Target: an electron affinity of 4.46 eV for MgZn4O5 (C2/m), within 0.01 eV. Setting: thickness of a film with (100) faces. Method: HSEsol in the unnamed plane-wave code. Structural relaxation was done separately, with r2SCAN. Calculations are available only at 4.3, 8.7, 13 and 17.4 Å.

We start at 4.3 Å. This gives 4.70 eV. The search began at an end of the available settings. That result exceeds the target. The next candidate is 13 Å, on the only side left. It yields 4.46 eV. The target is reached within the tolerance. In total, two runs were made.